Finding the strain along [001] under uniaxial stress at which TaCuS3 (Pnma) attains a chosen volume per atom

The aim here is to find at which strain along [001] under uniaxial stress the volume per atom of TaCuS3 (Pnma) comes to 18.949 Å³, within 0.010 Å³. I answer this with PBEsol calculations in VASP. Calculations can be carried out only at the following settings: -2.25, -1.5, -0.75 and 0 %.

I started the search at 0 %, which gave 19.007 Å³. Given that stretching a crystal usually gives it more volume, and that the value so far was too high, the appropriate next setting was −0.75 %. At this setting I found 18.946 Å³. With this value inside the tolerance, I stopped the search after two runs in total.